Which of 9 crystals that contain bromine has a formation energy of -1.0978 eV/atom, within 0.0300 eV/atom? You calculate the formation energy for one candidate at a time with PBE+D3(BJ) in ABINIT.

Previous calculations supply the volume per atom of all candidates, listed below.

```
candidate,structure,volume per atom (Å³)
As2IBrO2,P4mm,18.864
Bi2BrClO2,Imma,19.980
Bi2IBrO2,P4mm,22.785
Sb2IBrO2,P4mm,21.476
P5Br2,R-3m,19.066
MgBr2,CdI2 type,26.417
Mg4I3Br5,Cm,29.475
Cs2SnBr6,Fm-3m,35.888
MgB2Br8,P-3m1,30.234
```

Among crystals that contain bromine, those with a larger volume per atom mostly have a lower formation energy in earlier results, and this guides our choice.

1. The search begins with As2IBrO2. The calculation yields a formation energy of -0.7261 eV/atom.
2. Too high, so you choose Sb2IBrO2, whose volume per atom is larger at 21.476 Å³. The calculation gives -1.0770 eV/atom.

The value is close enough to -1.0978 eV/atom, so this crystal is the answer.